# Screening crystals that contain gallium by longitudinal speed of sound

Which of 9 crystals that contain gallium has a longitudinal speed of sound of 4.5 km/s, within 0.2 km/s? To answer this, MACE-MPA-0+D3(BJ) calculations in MACE were run for one candidate at a time.

Known values of the mean atomic mass for the candidates were as follows.

| candidate | structure | mean atomic mass (u) |
|---|---|---|
| Sc3Al4GaN8 | Cm | 27 |
| AlGa2InO6 | Cm | 38 |
| YGaIn2O6 | R3 | 48 |
| AlGa5Sb2As4 | P1 | 77 |
| AlGa2SbAs2 | Imm2 | 73 |
| Ga3In2As5 | Cm | 81 |
| Sc2GaInO6 | R-3 | 37 |
| Sc3GaN4 | Cmmm | 33 |
| ScGa2N3 | Imm2 | 38 |

For crystals that contain gallium, earlier results indicated that the longitudinal speed of sound was mostly lower when the mean atomic mass was higher. Candidates were picked on that basis.

1. The search began with Sc2GaInO6, which gave 6.7 km/s.
2. Too high. A higher mean atomic mass was sought, and AlGa2SbAs2, at 73 u, gave 4.6 km/s.

This was the crystal sought, and the search for 4.5 km/s ended after two runs.